Calculations with MACE-MPA-0 in MACE 0.3.16 are used to find the pressure at which the density of HfTi2NbN4 (Pmm2) comes to 8.555 g/cm³, within 0.009 g/cm³. The available runs cover 0, 1.5, 3, 4.5 and 6 GPa and nothing in between.

The first run, at 0 GPa, gives 8.364 g/cm³. The value so far is too low. Since pressure raises the density, the next setting to try is 1.5 GPa, which gives 8.412 g/cm³.

A linear estimate based on the last two runs lands at about 6.0 GPa, so the next run uses 6 GPa, the nearest available setting. It gives 8.553 g/cm³. The value meets the target of 8.555 g/cm³ within the tolerance. The search is complete after three runs.